The question is which thickness of a film with (101) faces brings the electron affinity of Na4SeS (P4/mmm) to 1.48 eV, with a tolerance of 0.01 eV. It is answered with LAK calculations in VASP. The calculations use geometries relaxed earlier with r2SCAN. Only the following settings can be computed: 3.8, 7.7, 11.5 and 15.3 Å.

The search begins at 3.8 Å, which gives 1.59 eV. The first run used the setting at one end of the range. Its value was too high. Only settings on one side are left, so 11.5 Å is next. It gives 1.43 eV. With the target bracketed by 3.8 Å and 11.5 Å, the next setting is 7.7 Å. The result is 1.48 eV. This run is within the tolerance. No further settings are tried.